This search looks for the share of O replaced by S that brings the volume per atom of Li4GeO4 (Cmcm) to 10.629 Å³, within 0.300 Å³, using SevenNet-0+D3(BJ) in SevenNet. Runs are possible only at 0, 12.5, 50 and 75 %.

At 0 % the result is 9.562 Å³. Since the first run was at the end of the range and already came out too low, the search can move in one direction only. 50 % gives 13.808 Å³. Drawing a straight line through the last two results puts the target near 13 %. Next run at 12.5 %, the nearest available, gives 10.498 Å³. Done. At 12.5 % the result is 10.498 Å³, within range of 10.629 Å³, after three runs.